The task is to find the strain along [11-20] under uniaxial stress at which MgCd3Te4 (P3m1) has a band gap of 0.871 eV, within 0.004 eV. I use PBE calculations in GPAW for it. I can run the calculations at 0, +1, +2 and +3 % and at no other settings.

The first result, at 0 %, is 0.933 eV. The first run was made at an extreme of the available settings, and the value obtained was too high. Only the settings on one side therefore remain, and +2 % is taken next. It gives 0.874 eV. It falls within the tolerance, which ends the search after two runs.